Adjusting biaxial strain in the (010) plane to reach a chosen minimum direct gap in ZrTiO4 (P2/c)

This search varies the biaxial strain in the (010) plane for ZrTiO4 (P2/c). The target minimum direct gap is 4.306 eV, within 0.006 eV. Each run is a calculation with mBJ in VASP. Before these calculations, the structures had been relaxed with r2SCAN. Calculations can be done at -3, -2, -1 and 0 % and at no other setting.

The first run, at 0 %, gives 4.244 eV. The value from the first run is too low. That run used an extreme setting, so only one direction is left. We take -2 % next. The result is 4.338 eV. From the last two runs, a straight line puts the target at about -1.3 %. At -1 %, the closest setting, the run gives 4.303 eV. This matches 4.306 eV within the tolerance. The search stops after three runs.

The runs are collected in the table below. The order is that of execution.

\begin{tabular}{lr}
\hline
strain (\%) & minimum direct gap (eV) \\
\hline
0 & 4.244 \\
-2 & 4.338 \\
-1 & 4.303 \\
\hline
\end{tabular}